The task was to find, by calculation with r2SCAN+rVV10 in VASP, the thickness of a film with (111) faces at which Ru2P (antifluorite) has a density of states near the Fermi level of 1.35 states/eV per atom within 0.01 states/eV per atom. The relaxation of the structures was done separately, with r2SCAN, before these calculations. I should say that runs are possible at 6.3, 9.5, 12.7 and 15.8 Å and at nothing in between.

Starting at 9.5 Å, the result was 1.25 states/eV per atom. This is below the target, but a single run doesn't show which way to move. A second run at 12.7 Å gave 1.22 states/eV per atom. This was the wrong direction. Trying 6.3 Å on the other side instead gave 1.34 states/eV per atom. That meets the target within the tolerance, so there was no need to go further. In all, the search used three runs.